This search looks for the biaxial strain in the (0001) plane at which Ce3TaCl3O6 (P6_3/m) reaches a volume per atom of 15.02 Å³, within 0.04 Å³. I ran the calculations with PBEsol in VASP 6.6.1. I can only run calculations at the following settings: 0, +0.8, +1.6 and +2.4 %.

I began with a run at 0 %, which gave 14.92 Å³. The last value was too low. Because stretching a crystal usually gives it more volume, I chose +0.8 % for the next run, and it gave 15.10 Å³. This search stops without a setting that meets the tolerance. The target of 15.02 Å³ falls between the results of the adjacent settings 0 % and +0.8 %, and neither is close enough. The best available is +0.8 %, which gave 15.10 Å³. A linear estimate between them places the target at about +0.44 %.